# Finding the biaxial strain in the (100) plane that gives Ga3InN4 (Cm) a chosen volume per atom

The question is which biaxial strain in the (100) plane brings the volume per atom of Ga3InN4 (Cm) to 12.635 Å³, within 0.060 Å³. Calculations with PBE in CP2K 2026.2 answer it. Runs are possible only at -3, -1.5, 0, +1.5 and +3 %.

At 0 %, the first result is 12.956 Å³.
The value so far is too high. It is known that stretching a crystal usually gives it more volume. This points to -1.5 %. The run there gave 12.671 Å³.
This meets the target of 12.635 Å³ within the tolerance. The search stops after two runs.